## Finding the strain along [0001] under uniaxial stress at which TiVCl6 (P-31m) has the desired transverse strain

For TiVCl6 (P-31m), the strain along [0001] under uniaxial stress is sought at which the transverse strain equals −0.103 % to within 0.030 %. The calculations use PBE+D3(BJ) in VASP. Calculations are possible at -1.6, -0.8, +0.8 and +1.6 % and at no other settings.

A first run is made at −1.6 %. It gives 0.258 %. The value obtained is too high. Physically, a crystal that is stretched in one direction usually shrinks across it. The search accordingly proceeds to +0.8 %, with a result of −0.119 %.

Since this is within the tolerance, the search is closed, having taken two runs in total. An interpolation between the runs places the exact target of −0.103 % at about +0.698 %.